At which thickness of a hydrogen-capped film with (10-10) faces does SiC (wurtzite) reach a band gap of 3.449 eV, within 0.020 eV? We answer that by running HSE06 calculations in the unnamed code. All structures had already been relaxed with PBEsol before these calculations. The runs are limited to 8, 10.7, 13.3 and 16 Å, with nothing in between.

At 10.7 Å, the result is 3.686 eV. We're over the target. To see which way things go, we try 13.3 Å, and that gives 3.543 eV. We're getting closer, but we need to go further. At 16 Å we get 3.450 eV. That lands inside the tolerance around the target of 3.449 eV, so we stop.